Setting the volume per atom of Si5Sn (P3m1) through the choice of biaxial strain in the (0001) plane

The task is to find the biaxial strain in the (0001) plane that puts the volume per atom of Si5Sn (P3m1) at 23.1 Å³, with a tolerance of 0.1 Å³. We calculate with PBE, using the unnamed plane-wave code. The available settings are -1, -0.5, 0, +0.5 and +1 %. There are no runs at any other setting.

We start at −1 %. That gives 22.4 Å³. We know that stretching a crystal usually gives it more volume. With the current value too low, that points to 0 %, and the run there gives 22.8 Å³. Same direction, one step further: +0.5 %, with 22.9 Å³. On a straight line through the last two results, the target sits at about +1.50 %. At +1 %, the nearest setting, we get 23.1 Å³. That is within the tolerance, so the search stops here.